Finding the strain along [001] under uniaxial stress that gives MoP2 (C2/m) a chosen transverse strain

Suppose we want the transverse strain of MoP2 (C2/m) to be -0.632 %, within 0.080 %. At which strain along [001] under uniaxial stress does this happen? We find out through calculations with PET-OMat-S, run in UPET. Only -2.4, -1.2, +1.2 and +2.4 % are available as settings for the runs, and any answer must be chosen from among them.

We begin with a first run at +1.2 %, which gives -0.342 %. Because the current value is too high, we need to push it the other way. Here a basic physical fact helps: a crystal that is stretched in one direction usually shrinks across it. Following it, we choose +2.4 % and obtain -0.653 %. That result is close enough to the target, -0.632 %, and the search ends after two runs.